Using PBE in VASP 6.6.1, we searched for the biaxial strain in the (001) plane at which the in-plane stress of SiGe2SnO8 (Pmmm) equalled 9.36 GPa within 1.00 GPa. Runs could be carried out only at -1.5, -0.75, +0.75 and +1.5 %, so the search was restricted to these settings.

At −1.5 %, the first calculation gave −10.31 GPa.

Given a value that was too low, and given that more stretching needs more tensile stress, the search moved to −0.75 %. The calculation returned −4.95 GPa.

A straight line through the last two runs reached the target at about +1.25 %. The nearest available setting was +1.5 %, which gave 8.81 GPa.

With the result inside the tolerance around the target of 9.36 GPa, the search finished after three runs.

The table below lists every run described above, in the order in which it was carried out.

```
strain (%)  in-plane stress (GPa)
−1.5                       −10.31
−0.75                       −4.95
1.5                          8.81
```